The task is to find the pressure at which Sb (bcc) has a volume per atom of 25.33 Å³, within 0.07 Å³, using r2SCAN calculations in GPAW. The calculations can only be run at a fixed set of settings: 0, 1, 2 and 4 GPa.

The first run, at 0 GPa, gives 26.77 Å³. The result so far is too high, and physics points the way: pressure lowers the volume per atom. Moving accordingly to 1 GPa gives 26.38 Å³. Drawing a straight line through the last two results points to roughly 3.7 GPa. The closest setting on offer, 4 GPa, yields 25.37 Å³. With that, the target of 25.33 Å³ is met within the tolerance after three runs.